The aim is to find, among 10 crystals of space group P4/nmm, one with a longitudinal speed of sound of 2.47 km/s within 0.20 km/s. Candidates are calculated one by one using r2SCAN in VASP 6.6.1.

For all candidates, the mean atomic mass is available in advance:

\begin{tabular}{lr}
\hline
candidate & mean atomic mass (u) \\
\hline
ZrSiS & 50.5 \\
KCdBi & 120.2 \\
WO3 & 58.0 \\
CoSiGe & 53.2 \\
NbSiBi & 110.0 \\
CsMgBi & 122.1 \\
ZrAg & 99.5 \\
MoO3 & 36.0 \\
RbMgBi & 106.3 \\
KMgBi & 90.8 \\
\hline
\end{tabular}

In earlier results for crystals of space group P4/nmm, crystals whose mean atomic mass is higher mostly have a longitudinal speed of sound that is lower. This trend steers the search. The calculation for ZrAg, the first candidate, yields a longitudinal speed of sound of 4.71 km/s. Since the value is too high, CsMgBi is tried next because of its higher mean atomic mass of 122.1 u. Its result is 2.47 km/s. With this result inside the tolerance, the crystal sought has been found.